Which of 11 crystals that contain silicon has a density of 5.786 g/cm³, within 0.200 g/cm³? We calculate the density with PBEsol in GPAW 26.7.0, one candidate at a time. The mean atomic mass of each candidate is already known and is listed below.

| candidate | mean atomic mass (u) |
|---|---|
| ZrTa3Si4 (Pm) | 93.30 |
| HfV3Si4Ge4 (C222) | 61.18 |
| Si3Sn6C (Cm) | 80.85 |
| CoNiPd2Si2Ge2 (Pm) | 66.49 |
| Ga2SiS (I-42d) | 49.90 |
| Ti3Ir3Si2Ge (P-62m) | 94.34 |
| HfTi7Si8 (Pmmm) | 46.14 |
| Y4HfSi3O14 (R-3m) | 38.29 |
| Ni4Si3Ge (Pmc2_1) | 48.96 |
| Hf3VSi4Ge4 (C222) | 82.44 |
| TiSi3O8 (Immm) | 21.68 |

The choice is guided by earlier results for crystals that contain silicon, in which a higher mean atomic mass mostly goes with a higher density. First, Ni4Si3Ge is calculated, with a result of 6.673 g/cm³. The result lies above the target, so we pick Y4HfSi3O14, whose mean atomic mass of 38.29 u is lower. Its result is 5.908 g/cm³. This crystal meets the target within the tolerance, and no further candidates need to be checked.